We searched for the pressure that brought the lattice parameter b of ScGaIn2N4 (Cm) to 3.4035 Å, within 0.0030 Å, using revTPSS calculations performed with VASP 6.6.1. The grid of settings comprised 0, 2.5, 5 and 7.5 GPa only.

A first calculation was made at 0 GPa and gave 3.4572 Å. Because pressure usually shortens the lattice parameters, and the result up to that point was too high, 5 GPa was chosen next. It gave 3.4197 Å. A linear estimate from the last two runs placed the target near 7.2 GPa, so the next run was made at 7.5 GPa, the closest available setting. It gave 3.4030 Å. With this result inside the tolerance, the search ended.

In the order of execution, the runs described in this section were as follows.

| pressure (GPa) | b (Å) |
|---|---|
| 0 | 3.4572 |
| 5 | 3.4197 |
| 7.5 | 3.4030 |